Using r2SCAN in GPAW, the share of As replaced by P was adjusted from run to run to bring the band gap of AlInAs2 (Cm) to 1.90 eV, within 0.01 eV. The available settings are limited to 0, 16.7, 50, 83.3 and 100 %.

The first run, at 50 %, gives 1.59 eV.

This is too low, and a single run does not show which direction to take, so a second run is made at 16.7 %. It gives 1.23 eV.

From a linear estimate the target should lie at roughly 79 %. The run is made at 83.3 %, the closest available setting, and returns 1.90 eV.

As this is close enough to the target of 1.90 eV, no further runs were needed.